**A target minimum direct gap among crystals of two elements**

Target: a minimum direct gap of 6.6 eV, within 0.2 eV. Candidates: 12 crystals of two elements. Each is calculated in turn with LDA in VASP. Atomic positions and cells were first relaxed with r2SCAN. Each candidate's mean atomic mass, known beforehand, is given below.

\begin{tabular}{lr}
\hline
candidate & mean atomic mass (u) \\
\hline
ZrO2 (P4\_2/mnm) & 41.07 \\
CO2 (P4\_12\_12) & 14.67 \\
SrF2 (fluorite) & 41.87 \\
SiO2 (I4/mmm) & 20.03 \\
Ga7Te10 (R32) & 103.77 \\
Si2Ge (P3m1) & 42.93 \\
SnC (wurtzite) & 65.36 \\
Ta2O5 (C2/c) & 63.13 \\
Si7Ge (C2/m) & 33.65 \\
ZnS (P6\_3mc) & 48.72 \\
SiO2 (I4\_1/amd) & 20.03 \\
SbO2 (C2/c) & 51.25 \\
\hline
\end{tabular}

In earlier results for crystals of two elements, mean atomic mass and minimum direct gap mostly move in opposite directions. A candidate with a higher mean atomic mass is therefore expected to have a smaller minimum direct gap. The first candidate is Ta2O5, with a minimum direct gap of 3.2 eV. The last result is too low. A lower mean atomic mass points to SiO2 (I4/mmm) (20.03 u), which gives 5.3 eV. The result falls short of the target, so a crystal with a lower mean atomic mass follows. CO2, with 14.67 u, gives 6.6 eV. This crystal meets the target of 6.6 eV, and the search ends after three runs.